Among 12 crystals that contain antimony, I looked for one with a density of 4.4 g/cm³ (within 0.2 g/cm³), calculating candidates one by one with PBE in VASP 6.6.1.

Each candidate's mean atomic mass, which was available beforehand, is given below.

```
candidate            mean atomic mass (u)
Al3SbAs2 (Cm)                        58.8
Mg2CdSbCl3 (P4/mmm)                  55.6
Al2B3Sb5 (I-4m2)                     69.5
In6SbAs4P (Pm)                       95.1
AuSn2Sb (P-3m1)                     139.0
B4Sb3P (Amm2)                        54.9
Ni2SbAs (P-6m2)                      78.5
FeSbS4 (Cmmm)                        51.0
Li5SbO (F-43m)                       24.6
Ga5In3Sb8 (P3m1)                    104.2
Si3Sb4O12 (I-43d)                    40.2
AlGaIn3Sb4As (Cm)                   100.3
```

As a guide, earlier results for crystals that contain antimony suggest that a higher mean atomic mass usually goes with a higher density, and candidates are chosen on that basis.

1. Starting with Ga5In3Sb8, the result is 5.3 g/cm³.
2. That is too high, so the next candidate should have a lower mean atomic mass: Ni2SbAs, at 78.5 u. It gave 8.1 g/cm³.
3. This result for Ni2SbAs runs against the expected trend, so the mean atomic mass cannot be relied on entirely. Since the result is above the target, I chose a crystal with a lower mean atomic mass, namely Li5SbO (24.6 u), which gave 2.4 g/cm³.
4. A linear estimate from the last two points places the target near a mean atomic mass of 43.5 u. The closest remaining candidate is Si3Sb4O12, at 40.2 u, which yielded 4.4 g/cm³.

With this result, the crystal sought has been found, after four runs.